At what strain along [110] under uniaxial stress is the maximum zone-centre phonon frequency without LO shift of SnO2 (rutile) 675 cm⁻¹, to within 1 cm⁻¹? We find out with PBEsol calculations in CP2K. Runs are possible only at -0.8, 0, +0.8 and +1.6 %.

We start at 0 % and get 686 cm⁻¹. The value is too high. To learn which way it moves, we run at +0.8 % as well and obtain 678 cm⁻¹. The change points the right way but falls short. We continue to +1.6 % and get 673 cm⁻¹. The target, 675 cm⁻¹, falls between two neighbouring settings, +0.8 % and +1.6 %. Neither result lies within the tolerance, so no setting fits. +1.6 % comes nearest with 673 cm⁻¹. By linear interpolation, the target corresponds to about +1.28 %.